Which of 11 crystals of four elements has a formation energy of -0.61 eV/atom, within 0.10 eV/atom? The formation energy is calculated with PBEsol in VASP, one candidate at a time.

The volume per atom of every candidate is known from previous calculations. Here they are.

| candidate | volume per atom (Å³) |
|---|---|
| YbZrWO6 (P4mm) | 13.47 |
| YNbCS (R3m) | 15.40 |
| HfNb2CN2 (C2/c) | 11.01 |
| TiTaCo9W (P3m1) | 11.21 |
| AlGaAg2S4 (I-42m) | 20.77 |
| ZrHfTiSe6 (P3m1) | 20.42 |
| Hf2TiTaN4 (Cmmm) | 10.66 |
| BaCaW2S6 (P4/mmm) | 20.90 |
| BaSrHf2O6 (Cmmm) | 13.93 |
| BeAg2PbSe4 (I-4) | 24.55 |
| Mg2VBO6 (R3) | 9.48 |

Among crystals of four elements, a larger volume per atom usually goes with a higher formation energy. The search uses this as a guide.

The first calculation is for YbZrWO6. It yields -2.98 eV/atom. The result falls short. We turn to a crystal with a larger volume per atom: BeAg2PbSe4, at 24.55 Å³. Its result is -0.25 eV/atom. The result is too high. The next pick is AlGaAg2S4, with a smaller volume per atom of 20.77 Å³. It returns -0.61 eV/atom. This crystal matches -0.61 eV/atom closely enough. The search is over.